The objective is a band gap of 2.0 eV for AlSiCN (P3m1), to within 0.2 eV, by adjusting the share of Al replaced by In. Each run is a PBEsol+D3 calculation in GPAW. All crystal structures had been relaxed with r2SCAN before the present calculations were made. Calculations are available only at the following settings: 0, 33.3, 66.7 and 100 %.

The first run, at 100 %, gives 1.5 eV.

The first run, at the extreme setting, fell short of the target. The search is thus confined to one side, and the next run, at 66.7 %, gives 2.3 eV.

The search ends without a setting that satisfies the tolerance. Between the adjacent settings 66.7 % and 100 % the result crosses 2.0 eV, but neither value is close enough. Of the two, 66.7 % comes closest with 2.3 eV. Interpolating linearly, the target would be reached at about 79 %.